**Setting the biaxial strain in the (0001) plane to reach a wanted band gap for W2TeSeS2 (P3m1)**

In this exercise we ask at which biaxial strain in the (0001) plane the band gap of W2TeSeS2 (P3m1) reaches 0.73 eV, within 0.01 eV. We answer it with LDA calculations in Quantum ESPRESSO. A relaxation with r2SCAN+D3(BJ) provided the crystal structures for these calculations. The available settings are limited to -3, -2, -1 and 0 %.

As a starting point we take 0 %, which gives 0.67 eV. We began at one end of the range and got a value below the target. The search can only continue in one direction now. Trying -1 % gives 0.70 eV. Drawing a straight line through the last two points, we expect the target near -2.0 %. We run the closest setting, -2 %, and get 0.73 eV. This meets the target of 0.73 eV within the tolerance, which took three runs in all.